**Matching a volume per atom within crystals that contain lead**

The goal is to find, among 13 crystals that contain lead, one with a volume per atom of 33.4 Å³ ± 0.8 Å³. Each candidate is calculated with SCAN in VASP. For all candidates, the mean atomic mass is known in advance:

```
candidate          structure  mean atomic mass (u)
Mg4SiPbO8              F-43m                  32.9
Si4Ge2PbC3             I-4m2                  50.1
GaPb                   I-4m2                 138.5
GeSnPb2                P-4m2                 151.4
ZnPbTe2                P-4m2                 131.9
Sn3PbTe4               Pm-3m                 134.2
Ni3Pb2S2                R-3m                  93.5
SnPbSe2                 R-3m                 121.0
Ge5Pb                   P2_1                  95.1
YPb3              Cu3Au type                 177.6
Si3Sn2Pb3                R3m                 117.9
Pb2TeS                  P3m1                 143.5
VPbS3       cubic perovskite                  70.9
```

The choice of candidate follows a trend seen in earlier results for crystals that contain lead: a higher mean atomic mass mostly comes with a larger volume per atom. For Ge5Pb, the first candidate, the calculated volume per atom is 23.2 Å³. That is too low, so a crystal with a higher mean atomic mass comes next: GeSnPb2, with a mean atomic mass of 151.4 u. It gives 34.9 Å³. The last two results, on a straight line, reach the target at a mean atomic mass of about 144.2 u. We take Pb2TeS (143.5 u), the nearest remaining, and get 31.4 Å³. No untried candidate has a mean atomic mass between 143.5 u and 151.4 u, which is where the results and the search rule place the wanted crystal. The search therefore stops after three runs. Of all results, the one for GeSnPb2 came closest, at 34.9 Å³.